Locating a crystal with a set degree of spin polarisation near the Fermi level among crystals that contain manganese

Of 13 crystals that contain manganese, which reaches a degree of spin polarisation near the Fermi level of 13 %, within 2 %? Calculations with HISS in the unnamed code answer this, one candidate at a time. Before these calculations, each structure was relaxed with PBEsol. The mean atomic mass of each candidate is already known:

| candidate | mean atomic mass (u) |
|---|---|
| Mn3Si (P6_3/mmc) | 48.2 |
| MnAl (P4/mmm) | 41.0 |
| MnGaNi (P6_3/mmc) | 61.1 |
| MnInPd2 (Heusler) | 95.6 |
| MnGe2 (I4/mcm) | 66.7 |
| MnNiSi (P6_3/mmc) | 47.2 |
| Mn3Ge (P6_3/mmc) | 59.4 |
| MnCoGe (P6_3/mmc) | 62.2 |
| MnRuGe (P6_3/mmc) | 76.2 |
| MnNiSn (P6_3/mmc) | 77.4 |
| MnPtGe (P6_3/mmc) | 107.5 |
| MnNi3 (Cu3Au type) | 57.8 |
| Mn3As (Pm-3n) | 59.9 |

The choice is guided by earlier results for crystals that contain manganese: a higher mean atomic mass usually comes with a lower degree of spin polarisation near the Fermi level.

Starting with MnPtGe gives a degree of spin polarisation near the Fermi level of 9 %. The value falls short of the target, so the next candidate has a lower mean atomic mass. MnInPd2, at 95.6 u, gives 13 %. That is close enough to the target, and this crystal is the one looked for.